We look for the biaxial strain in the (100) plane at which SnSiO4 (P2) has a strain normal to the plane of −0.7 %, within 0.1 %, using PBE+D3(BJ) in CP2K. Runs are possible only at the following settings: -1.6, -0.8, +0.8 and +1.6 %.

The search begins with a run at −1.6 %, which gives 1.0 %. Because a crystal that is stretched in a plane usually gets thinner across it, a value that is too high calls for −0.8 % next. This run gives 0.5 %. A straight line through the two latest results hits the target at about +1.12 %. The closest setting is +0.8 %, with a result of −0.5 %. The step helped but did not go far enough. At +1.6 %, further along, the result is −1.0 %. There is no setting that works here. The target of −0.7 % falls between the results for +0.8 % and +1.6 %, two neighbouring settings, and both miss it by more than the tolerance. +0.8 % is nearer, at −0.5 %. A straight-line estimate gives about +1.12 %.